## Which shear strain between [001] and [100] gives Ni3Ru (Pmmn) the required mean nearest-neighbour distance

We search for the shear strain between [001] and [100] that brings the mean nearest-neighbour distance of Ni3Ru (Pmmn) to 2.4380 Å within 0.0010 Å, using LDA in SIESTA 5.4.2. The setup permits calculations at 0, +1.12, +2.25 and +3.38 % and at no other settings.

The first run, at 0 %, gives 2.4665 Å.

The search opens at the extreme end of the range, and the result there is too high. That leaves settings on one side only. We run +2.25 % next and obtain 2.4480 Å.

A linear estimate from the last two results points to roughly +3.5 %, so the next run goes to +3.38 %, the closest available setting, and returns 2.4373 Å.

This lies within the tolerance around the target of 2.4380 Å, so the search stops after three runs.